Here there are 13 crystals that contain nitrogen, and the goal is the one whose minimum direct gap comes to 2.4 eV, within 0.1 eV. Each candidate is calculated separately with WC, using FLEUR. The crystal structures were relaxed beforehand with LDA, and these calculations start from those structures.

The table below gives the mean atomic mass, which we already have for each candidate.

| candidate | structure | mean atomic mass (u) |
|---|---|---|
| ScAlInN3 | C2/m | 38 |
| Ge3N4 | Fd-3m | 39 |
| ScGa5N6 | P3m1 | 40 |
| Zr3N4 | Fd-3m | 47 |
| BN | wurtzite | 12 |
| YGa5N6 | P3m1 | 43 |
| ScInN2 | P4/mmm | 47 |
| Al3BN4 | P-43m | 18 |
| YScInN3 | C2/m | 48 |
| ScAlN2 | P4/mmm | 25 |
| Sc2InN3 | C2/m | 41 |
| ScAl3N4 | P-43m | 23 |
| GaAlN2 | P-4m2 | 31 |

Among earlier results for crystals that contain nitrogen, those with a higher mean atomic mass mostly have a smaller minimum direct gap, so that is what guides the choice here.

The first calculation is for Sc2InN3, and the result is 1.0 eV. Since that is too low, GaAlN2, with a lower mean atomic mass of 31 u, is next. Result: 2.9 eV. Following a straight line through the last two results lands at a mean atomic mass near 34 u. ScAlInN3, at 38 u, is the nearest remaining match, and it gives 2.6 eV. We're above the target, so we pick Ge3N4, whose mean atomic mass of 39 u is higher. That gives 2.2 eV. So here is where the search ends up. Going by the results so far and the rule we used to steer it, the crystal we want should have its mean atomic mass somewhere between 38 u and 39 u, but none of the untried candidates falls in that window. After four runs, the closest we got was the value of Ge3N4, at 2.2 eV.